This search aims to find which of 9 crystals of space group P2_1/c that contain oxygen reaches a band gap of 7.126 eV, to within 0.100 eV. The calculations use r2SCAN in the unnamed plane-wave code, one crystal after another. The following table gives the known mean atomic mass for every candidate.

```
candidate  mean atomic mass (u)
CO2                          15
LiNbO3                       30
SiO2                         20
ZrHfO4                       56
MoO3                         36
CaMgO4                       21
Ca2GeO4                      31
ZrSnO4                       46
HfGeO4                       53
```

The choice is guided by a trend seen in earlier results for crystals of space group P2_1/c that contain oxygen: those with a higher mean atomic mass mostly have a smaller band gap.

The search starts with CaMgO4, which gives 4.155 eV. The result falls short, which calls for a crystal with a lower mean atomic mass. The choice falls on CO2, at 15 u, and the calculation gives 7.080 eV. This result is close enough to the target of 7.126 eV, which makes this crystal the one sought.